The lattice parameter a of CuPt (R-3m) should come to 2.660 Å, within 0.001 Å. Calculations in LAMMPS with MEAM show at which pressure this happens. Runs are possible only at 0, 3, 6, 9 and 12 GPa.

The first run, at 9 GPa, gives 2.646 Å.

The current result is too low. It is known that pressure usually shortens the lattice parameters. This points to 3 GPa, which gives 2.661 Å.

With this result inside the tolerance, the search ends. It takes two runs in all.